### Matching a wanted density for Sn3Se2S (P-3m1) by adjusting the pressure

Find the pressure for which the density of Sn3Se2S (P-3m1) is 6.35 g/cm³, to within 0.02 g/cm³. The density comes from PBEsol calculations in VASP 6.6.1. The available settings are 0, 1.5, 3 and 4.5 GPa. There are no runs at any other setting.

Starting point: 3 GPa, which gives 6.23 g/cm³. Current value: too low. The physics says that pressure raises the density, so the next setting is 4.5 GPa, and it yields 6.36 g/cm³. That is close enough to 6.35 g/cm³, within the tolerance, so the search ends after two runs.